Share of S replaced by Se as a control on the electronic permittivity of ZnS (zinc blende)

For ZnS (zinc blende), the goal is an electronic permittivity of 6.240 within 0.050, and the share of S replaced by Se that gives it is sought through PBE calculations in VASP 6.6.1. The available settings were limited to 0, 25, 50 and 75 %.

Starting at 50 %, the calculation gives 6.608.

A second run at 75 % is needed, because the value is too high and one point alone does not show the direction. It gives 6.994.

Drawing a straight line through the last two results puts the target at about 26 %. Of the available settings, 25 % is nearest, and it gives 6.251.

This is within the tolerance, and the search ends after three runs.

The table that follows gives every run in the sequence in which it was carried out.

```
share replaced (%)  electronic relative permittivity
50                                             6.608
75                                             6.994
25                                             6.251
```